The question is which pressure gives SnTe (rock salt) a density of 6.603 g/cm³, allowing 0.040 g/cm³. It is settled by PBEsol calculations in VASP. Runs exist for 0, 1.5, 3 and 6 GPa only.

Starting at 6 GPa yields 7.288 g/cm³. So far the result is too high, and pressure raises the density. The search therefore moves to 1.5 GPa, which gives 6.786 g/cm³.

On a straight line through the previous two results the target falls at about -0.1 GPa. Running at 0 GPa, the nearest setting, gives 6.585 g/cm³. Here the result is close enough to 6.603 g/cm³ to fall within the tolerance, which ends the search.